Runs with PET-OMat-S in UPET 0.3.1 are used to find a crystal with a Young's modulus of 48.1 GPa, within 1.0 GPa. There are 13 crystals that contain cadmium to choose from, and they are calculated one at a time. The following table gives the volume per atom of each candidate. The values come from earlier calculations.

```json
[
  {"candidate": "V2CdC2", "structure": "P4mm", "volume per atom (Å³)": 15.085},
  {"candidate": "MgZn3CdSe5", "structure": "R3m", "volume per atom (Å³)": 25.508},
  {"candidate": "Cd6TeSe2S3", "structure": "Cm", "volume per atom (Å³)": 28.955},
  {"candidate": "Cd4Ni3", "structure": "C2/m", "volume per atom (Å³)": 17.670},
  {"candidate": "ZnBe2CdTe3Se", "structure": "Cm", "volume per atom (Å³)": 25.823},
  {"candidate": "CdHg5Te6", "structure": "Pm", "volume per atom (Å³)": 36.960},
  {"candidate": "K2CdCl4", "structure": "I4/mmm", "volume per atom (Å³)": 31.409},
  {"candidate": "Mg2ZnCdTe4", "structure": "P3m1", "volume per atom (Å³)": 33.764},
  {"candidate": "Zn2Cd6Se5S3", "structure": "Cm", "volume per atom (Å³)": 26.891},
  {"candidate": "Cd4Te2SeS", "structure": "Cm", "volume per atom (Å³)": 32.012},
  {"candidate": "Zn3Cd2Se2S3", "structure": "Cm", "volume per atom (Å³)": 23.796},
  {"candidate": "CdCo3O4", "structure": "P-4m2", "volume per atom (Å³)": 13.322},
  {"candidate": "MgZnCd2Te3Se", "structure": "Pm", "volume per atom (Å³)": 32.329}
]
```

Among crystals that contain cadmium, a larger volume per atom mostly goes with a lower Young's modulus. The search uses this to pick candidates.

The first run is for K2CdCl4. It gives 20.3 GPa.

The target is higher than this. A smaller volume per atom is needed. Cd4Ni3, with 17.670 Å³, yields 60.2 GPa.

By a straight line through the last two points, the target lies near a volume per atom of 21.836 Å³. Of the candidates left, Zn3Cd2Se2S3 is closest, with 23.796 Å³. It yields 63.0 GPa.

The result for Zn3Cd2Se2S3 moved away from the target, against the rule of thumb. So the volume per atom is not all that counts. The search goes on. Since the value is above the target, a crystal with a larger volume per atom is chosen next. This is Cd6TeSe2S3 (28.955 Å³), which gives 42.4 GPa.

A linear estimate gives about 27.528 Å³ for the volume per atom. Among the remaining crystals, Zn2Cd6Se5S3 at 26.891 Å³ is nearest. It gives 48.0 GPa.

The result matches the target of 48.1 GPa within the tolerance. The search ends with this crystal.